Which of 8 crystals that contain silicon has a minimum direct gap of 0.55 eV, within 0.09 eV? The minimum direct gap is calculated with GFN1-xTB in tblite 0.8.0, one candidate at a time. The crystal structures had been relaxed beforehand with r2SCAN.

Candidates and their mean atomic masses, known in advance:

| candidate | mean atomic mass (u) |
|---|---|
| SiC (P6_3mc) | 20.05 |
| Si13Ge (Cm) | 31.27 |
| Si7Ge (C2/m) | 33.65 |
| Si7GeC8 (R3m) | 22.83 |
| ZrSi7C8 (P3m1) | 23.99 |
| HfSi7C8 (R3m) | 29.45 |
| Si7Ge (R3m) | 33.65 |
| Si7PbC8 (P3m1) | 31.24 |

For crystals that contain silicon, a higher mean atomic mass has mostly been found together with a smaller minimum direct gap in earlier results. The next candidate was selected on this basis.

1. The search begins with SiC, which gives 3.02 eV.
2. To bring the value down, Si7Ge (C2/m) is calculated (mean atomic mass 33.65 u, higher): 0.51 eV.

This crystal is the one sought, and the search ends here.